**Which pressure gives TaVSe5 (I4mm) the change in volume per atom we want?**

At which pressure does the change in volume per atom of TaVSe5 (I4mm) reach -11.43 %, to within 2.00 %? Calculations with PBEsol in the unnamed plane-wave code can answer that. Runs are possible at 1.5, 3, 4.5 and 6 GPa, and at no other settings.

Starting at 3 GPa, the calculation gives -6.66 %. Too high, then. To learn which way the value moves, a second calculation at 1.5 GPa follows, and it yields -3.21 %.

Drawing a straight line through the last two results points to roughly 5.1 GPa. The closest setting on offer, 4.5 GPa, yields -11.26 %. This lands close enough to the target of -11.43 %, and the search stops there.